## The pressure at which BaSrTi2O6 (P4/mmm) reaches the target mean nearest-neighbour distance

The aim is to find the pressure at which BaSrTi2O6 (P4/mmm) has a mean nearest-neighbour distance of 2.143 Å, to within 0.001 Å. Each run uses PBE in GPAW. No setting other than 0, 1.5, 3 and 6 GPa is available for a run.

Run one is made at 0 GPa and gives 2.156 Å. The current result is too high, and pressure usually brings the atoms closer together. This points to 1.5 GPa as the next setting. The run there gives 2.150 Å. A straight line through the last two runs reaches the target at about 3.2 GPa. The nearest available setting is 3 GPa, which gives 2.144 Å. The search ends here, after three runs. The result is within the tolerance.

The runs described above are listed below in the order in which they were made.

| pressure (GPa) | mean nearest-neighbour distance (Å) |
|---|---|
| 0 | 2.156 |
| 1.5 | 2.150 |
| 3 | 2.144 |